Target minimum direct gap within a set of crystals that contain nitrogen

This section searches 10 crystals that contain nitrogen for one with a minimum direct gap of 1.347 eV within 0.080 eV. Each candidate's minimum direct gap is calculated in turn with revTPSS, using VASP 6.6.1. Note on method: the structures were relaxed with LDA ahead of, and independently of, the calculations reported here. The table below lists the known mean atomic mass of each candidate.

```
candidate  structure  mean atomic mass (u)
Y6ScGaN8        C2/m                  47.5
Zr3Si3N8          R3                  33.6
Ge2SiN4           Pm                  32.8
Al3B5N8           Cm                  15.4
ZnSiN2           R3m                  30.4
Sc2AlInN4       P2/m                  36.0
ScAlN2            Cm                  25.0
ScInN2            Cm                  46.9
Y6GaInN8        C2/m                  51.9
SiC2N4            Pm                  15.4
```

Earlier results for crystals that contain nitrogen show that those with a higher mean atomic mass mostly have a smaller minimum direct gap, and this guides the choice of candidates. The first candidate is ScAlN2, whose minimum direct gap comes out at 2.408 eV. Since the result is above the target, Sc2AlInN4 is chosen next for its higher mean atomic mass of 36.0 u. Its result is 1.508 eV. With the value above the target, a candidate with a higher mean atomic mass is needed, and ScInN2 (46.9 u) gives 1.381 eV. This crystal is therefore the one being looked for.